We seek the pressure at which MnSe (rock salt) has a volume per atom of 19.0 Å³, to within 0.1 Å³. The volume per atom is calculated with PET-OMat-S using UPET 0.3.1. Consider only 0, 2, 4 and 6 GPa, since runs at any other setting are not possible here.

The first run, at 0 GPa, gives 19.9 Å³. The value so far is too high. Since pressure lowers the volume per atom, the next setting is 2 GPa. It gives 19.0 Å³. The value is accepted. In total, two runs were made.